To find at which biaxial strain in the (11-20) plane the volume per atom of Zn3CdSe2S2 (R3m) comes to 23.800 Å³, within 0.050 Å³, we ran calculations with MACE-MPA-0 in MACE. Runs are possible at -1.2, 0, +1.2 and +2.4 % and at no other setting.

At 0 %, the first calculation gives 23.433 Å³. The value so far is too low. Since stretching a crystal usually gives it more volume, the next run moves to +1.2 %, which gives 23.785 Å³. The value falls within the tolerance of the target, which completes the search in two runs.